Adjusting biaxial strain in its plane to obtain a given mean nearest-neighbour distance for GeBiSbTe4 (single layer)

The aim is to find, by calculation with revPBE in GPAW 26.7.0, the biaxial strain in its plane for which the mean nearest-neighbour distance of GeBiSbTe4 (single layer) equals 3.016 Å within 0.001 Å. Calculations are available at -0.5, 0, +0.5 and +1 % and at no other settings.

The first run, at 0 %, gives 3.022 Å. So far the result is too high. It is known that stretching a crystal usually moves its atoms apart, and this points the search toward −0.5 %. The value there is 3.016 Å. Since this falls within the tolerance, the search is complete.